We now use VASP and PBE to find out at what strain along [0001] under uniaxial stress the transverse strain of TiWN (P3m1) comes to -0.426 %, allowing a tolerance of 0.090 %. We are limited to a fixed set of settings here, namely -3, -1.5, +1.5 and +3 %, so no other values can be chosen.

Our first calculation is at +3 %. The result is -0.906 %.

With the value currently too low, we can use the fact that a crystal that is stretched in one direction usually shrinks across it. This points us to +1.5 %, which gives -0.445 %. The result is close enough to the target value of -0.426 %, so no further runs are needed.